Zn3CdSe2S2 (Cmm2): finding the biaxial strain in the (100) plane that gives the wanted band gap

The task: find the biaxial strain in the (100) plane at which Zn3CdSe2S2 (Cmm2) has a band gap of 1.03 eV, within 0.01 eV. We use PBEsol in VASP for each run. Keep the available settings in mind. They are 0, +0.8, +1.6 and +2.4 %, and nothing in between.

Our first setting is +2.4 %. It gives 0.94 eV. The first run sat at one end of the settings, and the value was too low. There is nowhere to go but the other way. So the next run uses +1.6 %, which gives 1.03 eV. That falls within the tolerance. We are done after two runs.